Looking for the isotropic strain that gives Cs2AgBiBr6 (Fm-3m) the wanted pressure

Goal for Cs2AgBiBr6 (Fm-3m): find the isotropic strain at which its pressure reaches 1.39 GPa, within 0.10 GPa. We calculate this with PBEsol in the unnamed code. The available settings are limited to -3, -2.25, -1.5 and -0.75 %, and the answer must be sought among these.

The first run, at -0.75 %, gives 0.64 GPa. With the value too low and knowing that compressing the lattice raises the pressure, we step over to -1.5 %. That run gives 1.37 GPa. That is within the tolerance, so the search stops here after two runs.